**Selection of a crystal from films that contain calcium by its ionisation energy**

Which of 9 films that contain calcium has an ionisation energy of 3.9 eV, within 0.1 eV? This was determined by calculating the ionisation energy of one candidate at a time in GPAW with PBEsol.

The following table lists the previously calculated band gap of each candidate.

\begin{tabular}{lrrr}
\hline
candidate & crystal structure & film & band gap (eV) \\
\hline
CaSb2O6(11-20) & P-31m & 5.3 Å & 1.872 \\
Ca4SbAsO(100) & I4mm & 4.6 Å & 1.032 \\
CaZn2Sb2(11-20) & P-3m1 & 4.4 Å & 1.274 \\
CaMoO4(001) & – & 8 Å, O at the surface & 3.280 \\
Ca4Sb2Se(11-20) & P-6m2 & 7.4 Å & 0.678 \\
Ca2OsH6(111) & Fm-3m & 16.5 Å & 2.663 \\
CaMg2Bi2(0001) & P-3m1 & 7.6 Å & 0.738 \\
CaBe2As2(11-20) & P-3m1 & 3.9 Å & 1.899 \\
Rb2CaHfSe4(010) & C2/m & 8.1 Å & 2.162 \\
\hline
\end{tabular}

Previous results on films that contain calcium were used as a guide. For these, a larger band gap has mostly been accompanied by a higher ionisation energy.

1. The search begins with CaSb2O6(11-20). Its ionisation energy comes out as 7.3 eV.
2. To bring the result down, Ca4Sb2Se(11-20) was tried, having a smaller band gap of 0.678 eV. It gives 3.7 eV.
3. A linear estimate from the last two results places the target near a band gap of 0.744 eV. The closest remaining candidate is CaMg2Bi2(0001), at 0.738 eV, which gives 3.9 eV.

This crystal meets the tolerance and is the one that was looked for.